We want to know at which biaxial strain in the (001) plane the volume per atom of GaCuS2 (I-42d) comes to 18.485 Å³, allowing a deviation of 0.020 Å³. Calculations with r2SCAN in the unnamed plane-wave code give the answer. You may choose only among -1.5, -0.75, 0, +0.75 and +1.5 %, since no other settings can be run.

A first calculation at 0 % yields 18.586 Å³.

We know that stretching a crystal usually gives it more volume. With the current value too high, this points to -0.75 % as the next setting, which gives 18.471 Å³.

This is within the tolerance, so the search ends after two runs.